### A search over pressure for a target volume per atom in BaPbSO2 (P4/mmm)

Aim of this experiment: find the pressure that brings the volume per atom of BaPbSO2 (P4/mmm) to 21.05 Å³ (tolerance 0.09 Å³). Method: PBE, as implemented in CP2K 2026.2. No settings other than 0, 1.5, 3 and 4.5 GPa can be used for a run.

Run 1 is made at 0 GPa. Result: 21.33 Å³. Known from physics: pressure lowers the volume per atom. With the current value too high, the search moves to 3 GPa and obtains 20.45 Å³.

Drawing a straight line through the last two results, we expect the target near 1.0 GPa. The closest setting we can use is 1.5 GPa. It gives 20.86 Å³. Result of the search: no setting found. Neighbouring settings 0 GPa and 1.5 GPa give values on either side of the target of 21.05 Å³, and both are outside the tolerance. Closest setting: 1.5 GPa, at 20.86 Å³. Linear estimate for the target: about 0.9 GPa.